## Which of the crystals with the wurtzite structure comes closest to the wanted transverse speed of sound

The goal is a crystal with a transverse speed of sound of 6.064 km/s, within 0.100 km/s, from among 10 crystals with the wurtzite structure. Each candidate is computed separately using AM05 in SIESTA 5.4.2. For each candidate, the volume per atom is already available from previous calculations.

| candidate | volume per atom (Å³) |
|---|---|
| CdSe | 29.05 |
| CdTe | 35.19 |
| CdS | 25.33 |
| GaSb | 29.24 |
| GaAs | 23.20 |
| AlN | 10.50 |
| GaN | 11.50 |
| AlSb | 29.68 |
| InP | 25.94 |
| InN | 15.81 |

For crystals with the wurtzite structure, earlier results indicate that the transverse speed of sound is mostly lower where the volume per atom is larger. This serves as a guide. The first candidate is CdSe. Its transverse speed of sound comes out as 1.658 km/s. The value lies below the target. Next comes AlN, which has a smaller volume per atom, namely 10.50 Å³, and gives 6.065 km/s. This crystal fulfils the condition. The search ends after two runs.